### Which of the crystals of space group P-3m1 that contain sulfur had the density we wanted

The search ran over 12 crystals of space group P-3m1 that contain sulfur, looking for a density of 8.6 g/cm³ within 0.2 g/cm³. Candidates were calculated one after another with PBEsol in GPAW 26.7.0.

For every candidate the mean atomic mass was on hand from the start, listed in the table below.

| candidate | mean atomic mass (u) |
|---|---|
| Ba2TiNbS6 | 60.78 |
| SnPb2Te2S | 136.73 |
| CuPtS2 | 80.69 |
| LiSbS2 | 48.21 |
| Ba2MnSiS6 | 55.00 |
| Na3LiS4 | 25.52 |
| Hf2SN2 | 83.41 |
| Lu2SO2 | 82.80 |
| LiGaS2 | 35.20 |
| CdSn2S3 | 74.33 |
| Ge3Se2S | 67.98 |
| CoNiS2 | 45.44 |

For crystals of space group P-3m1 that contain sulfur, earlier results suggested that when the mean atomic mass was higher, the density was mostly higher too. That steered the choice.

First up was Hf2SN2. Its density was 9.9 g/cm³. To bring the value down, the next pick had a lower mean atomic mass. It was Ge3Se2S, whose mean atomic mass was 67.98 u, and the result was 5.5 g/cm³. The linear estimate from the last two results gave a mean atomic mass of about 78.85 u for the target. Nearest among the rest was CuPtS2, at 80.69 u, with a result of 8.6 g/cm³. So this crystal was the one, and the search ended.